Using VASP 6.6.1 with revPBE, I searched for the volume per atom at which the pressure of Pt (fcc) comes to -1.1 GPa, within 2.0 GPa. Calculations were possible at 14.584, 15.836, 16.487 and 17.121 Å³, and at no other settings.

Run 1 at 14.584 Å³ comes out at 23.9 GPa. The value so far is too high. Since a smaller volume means a higher pressure, the next run goes to 16.487 Å³, which gives -8.5 GPa. The last two runs, joined by a straight line, hit the target at roughly 16.05 Å³. 15.836 Å³ is the nearest setting I can use, and it gives -0.5 GPa. Close enough to the target of -1.1 GPa. Done after three runs.

A summary of each run follows, listed in the order it was done.

| volume per atom (Å³) | pressure (GPa) |
|---|---|
| 14.584 | 23.9 |
| 16.487 | -8.5 |
| 15.836 | -0.5 |